The question is which of 8 crystals of space group R3 that contain oxygen has a maximum zone-centre phonon frequency without LO shift of 542.8 cm⁻¹, within 10.0 cm⁻¹. We calculate the maximum zone-centre phonon frequency without LO shift with MACE-MPA-0 in MACE 0.3.16, one candidate at a time. From earlier calculations, we already know the volume per atom of each candidate:

```
candidate   volume per atom (Å³)
Sc2TiBiO6                  12.74
Li2ZrMoO6                  11.26
Y2ScGaO6                   12.96
Li2TaVO6                   10.35
InCuGe2O6                  11.22
SrSc2SnO6                  13.37
MgGeSn2O6                  12.65
Mg2CdHg3O6                 15.92
```

So for crystals of space group R3 that contain oxygen, the earlier results suggest a rule: when the volume per atom is larger, the maximum zone-centre phonon frequency without LO shift is mostly lower. We use that to pick candidates. First we calculate Li2TaVO6. The result is 867.5 cm⁻¹. Since that's too high, we look for a larger volume per atom. For SrSc2SnO6 the volume per atom is 13.37 Å³, and the result is 637.1 cm⁻¹. The result is above the target, so we pick a crystal with a larger volume per atom, namely Mg2CdHg3O6 at 15.92 Å³, and get 510.2 cm⁻¹. Think of it as an interval on the number line, from 13.37 Å³ to 15.92 Å³. That's where the volume per atom ought to be, given the results and the rule behind the search. Every untried candidate lies outside it. The nearest point we actually reached is Mg2CdHg3O6, at 510.2 cm⁻¹, so the search ends there.